## Finding a given density among crystals of three elements

Search among 8 crystals of three elements for a density of 4.9 g/cm³ (tolerance 0.4 g/cm³). Each candidate run separately, MACE-MPA-0 in MACE. Known mean atomic mass for all candidates:

```
candidate  structure  mean atomic mass (u)
LuInO3        I4/mcm                  67.6
GeSn3Se4      P4/mmm                  93.1
Co3Ir2Ru        P3m1                 110.4
GaIn4P5          R3m                  68.4
ZnPt6Sn       P4/mmm                 169.3
TiRuO4        Pmn2_1                  35.5
NbAlO4         I-4m2                  30.6
BaNiO3        P6_3mc                  48.8
```

Earlier results for crystals of three elements show that a higher mean atomic mass mostly goes with a higher density. This guides the choice of candidates here.

First candidate: BaNiO3. Density: 5.9 g/cm³. Above target. The next candidate, TiRuO4, has a lower mean atomic mass of 35.5 u and returns 5.4 g/cm³. Above target, so lower mean atomic mass next: NbAlO4, mean atomic mass 30.6 u, gives 4.3 g/cm³. End of search, no crystal found. Bounds on mean atomic mass implied by the results and the guiding rule: 30.6 u to 35.5 u. No untried candidate lies inside these bounds. Closest: TiRuO4 (5.4 g/cm³).